Among 11 oxygen-doped crystals, which one has a change in volume per atom of −1.82 %, to within 0.10 %? Candidates are calculated one after the other with r2SCAN in VASP 6.6.1.

Earlier calculations provide the distance to the site's neighbours for every candidate, as summarised in the following table.

```
candidate   crystal structure                     defect  mean distance to neighbours (Å)
ZrTi4N5                  R-3m  O-doped, cell of 40 atoms                             2.22
Rb2SiF6                 Fm-3m  O-doped, cell of 36 atoms                             1.73
TiC                 rock salt  O-doped, cell of 32 atoms                             2.21
AlGa5As2N4               P3m1  O-doped, cell of 36 atoms                             2.12
Fe2N                    P-31m  O-doped, cell of 27 atoms                             2.08
Ge3N4                    P31c  O-doped, cell of 28 atoms                             1.91
MgTiN2                   Pnma  O-doped, cell of 32 atoms                             2.12
TaNb3P4                    C2  O-doped, cell of 32 atoms                             2.45
Al5GaAs3P3               P3m1  O-doped, cell of 36 atoms                             2.24
AlN               zinc blende  O-doped, cell of 54 atoms                             1.96
MgSnN2                    R3m  O-doped, cell of 28 atoms                             2.09
```

The selection of candidates is guided by earlier results for oxygen-doped crystals, in which a larger distance to the site's neighbours mostly goes with a smaller change in volume per atom.

Starting with O-doped MgTiN2, the result obtained is −0.07 %.

As the result is too high, a candidate with a larger distance to the site's neighbours is taken next. For O-doped TaNb3P4 (2.45 Å), the calculation gives −1.76 %.

This is the crystal that was sought, and the search concludes here.